A target mean nearest-neighbour distance of 2.8485 Å, with a tolerance of 0.0004 Å, is set for ZrHfBi2Br2 (single layer). The required biaxial strain in its plane is located by calculations with PBE in GPAW. Runs are possible only at the following settings: 0, +0.5, +1 and +1.5 %.

The initial calculation is performed at 0 % and yields 2.8459 Å. Because stretching a crystal usually moves its atoms apart, and the value so far is too low, the search was moved to +1 %. A value of 2.8512 Å was found.

From a straight line through the two most recent results, the target is expected near +0.49 %. At +0.5 %, the closest available setting, 2.8484 Å is obtained. The tolerance is met, and the search is concluded after three runs.